Candidates: 14 crystals of space group C222. Wanted: a density of states near the Fermi level of 0.561 states/eV per atom, allowing 0.010 states/eV per atom. Each is calculated in turn with r2SCAN in VASP. These calculations use geometries relaxed earlier with PBEsol. Each candidate's mean atomic mass, known beforehand, is listed below.

<table>
<tr><th>candidate</th><th>mean atomic mass (u)</th></tr>
<tr><td>TiTa2Si6</td><td>64</td></tr>
<tr><td>Ti2WSi6</td><td>50</td></tr>
<tr><td>Ta2WSi6</td><td>79</td></tr>
<tr><td>CdNiBi8</td><td>184</td></tr>
<tr><td>CdNiPb8</td><td>183</td></tr>
<tr><td>AuPdBi8</td><td>198</td></tr>
<tr><td>AuSn8Sb</td><td>127</td></tr>
<tr><td>In8CdAu</td><td>123</td></tr>
<tr><td>CdNiSn8</td><td>112</td></tr>
<tr><td>In8AuPd</td><td>122</td></tr>
<tr><td>Ta3Si2Ge4</td><td>99</td></tr>
<tr><td>Ti2NbO6</td><td>32</td></tr>
<tr><td>CdNiGe8</td><td>75</td></tr>
<tr><td>AuPdSn8</td><td>125</td></tr>
</table>

Guide for the search: among crystals of space group C222, the mean atomic mass and the density of states near the Fermi level have mostly risen together in earlier results, a higher mean atomic mass going with a higher density of states near the Fermi level.

Began with Ti2WSi6 and got 0.261 states/eV per atom. The value is too low, so the next pick has a higher mean atomic mass. AuPdBi8, with 198 u, gives 0.556 states/eV per atom. This crystal meets the target of 0.561 states/eV per atom. Search ended after two runs.